Goal: a density of states near the Fermi level of 1.10 states/eV per atom ± 0.04 states/eV per atom among 8 crystals that contain iridium. Candidates are calculated one by one (optB88-vdW, VASP 6.6.1). The geometries come from an earlier relaxation with PBEsol.

The table gives the known mean atomic mass for every candidate.

```json
[
  {"candidate": "CuIr", "structure": "C2/m", "mean atomic mass (u)": 127.9},
  {"candidate": "PtIrSi2", "structure": "P2_1/m", "mean atomic mass (u)": 110.9},
  {"candidate": "IrRu2", "structure": "CdI2 type", "mean atomic mass (u)": 131.5},
  {"candidate": "CuIrGe2", "structure": "Pnnm", "mean atomic mass (u)": 100.3},
  {"candidate": "PtIrSiGe", "structure": "Pmn2_1", "mean atomic mass (u)": 122.0},
  {"candidate": "Ga6AgIr", "structure": "P-6m2", "mean atomic mass (u)": 89.8},
  {"candidate": "PtIr9", "structure": "P-6m2", "mean atomic mass (u)": 192.5},
  {"candidate": "Cu2IrReN6", "structure": "R-3", "mean atomic mass (u)": 59.0}
]
```

Earlier results for crystals that contain iridium show that those with a higher mean atomic mass mostly have a higher density of states near the Fermi level. This guides the choice.

Start with CuIr (C2/m): 1.28 states/eV per atom. Too high. Next is PtIrSi2, whose mean atomic mass is lower (110.9 u). Result: 0.13 states/eV per atom. Linear estimate from the last two results: mean atomic mass about 125.2 u. Closest remaining: PtIrSiGe at 122.0 u, result 0.14 states/eV per atom. After three runs, the search ends without a match for 1.10 states/eV per atom. By the results and the guiding rule, the mean atomic mass should fall between 122.0 u and 127.9 u. No untried candidate has a mean atomic mass there. The nearest result was that of CuIr (C2/m), at 1.28 states/eV per atom.